This search determines the share of Ga replaced by Al that gives HfZn3Ga3 (R-3m) a formation energy of −0.160 eV/atom within 0.003 eV/atom. Each run is an r2SCAN calculation in the unnamed plane-wave code. Results can be obtained for 0, 33.3, 66.7 and 100 %, and for no setting in between or beyond.

At 100 %, the first calculation gives −0.153 eV/atom.

The first run used the setting at one end of the range. Its value was too high. Only settings on one side are left, so 66.7 % is next. It gives −0.170 eV/atom. The results for 66.7 % and 100 % enclose −0.160 eV/atom, yet both fall outside the tolerance, and these two settings are neighbours. The best available result is therefore −0.153 eV/atom, from 100 %. On a straight line between the two, the target is reached at about 86 %.